### The density of Rb2Se (antifluorite) as a function of biaxial strain in the (110) plane, and where it meets the target

We want to find the biaxial strain in the (110) plane at which Rb2Se (antifluorite) has a density of 3.198 g/cm³, within 0.004 g/cm³. The runs are done with r2SCAN+D3(BJ)-ATM, using the unnamed plane-wave code. It is worth stating the constraint explicitly: the only settings available for runs are 0, +0.8, +1.6 and +2.4 %.

A first run at 0 % yields 3.251 g/cm³. The value so far is too high. Since stretching a crystal usually lowers its density, the next setting should lie on the side this indicates, and so we take +0.8 %, which gives 3.223 g/cm³. Treating the last two runs as lying on a straight line, the target falls at about +1.51 %. At +1.6 %, the nearest available setting, we find 3.198 g/cm³. With this the target of 3.198 g/cm³ is reached within the tolerance, and the search ends after three runs.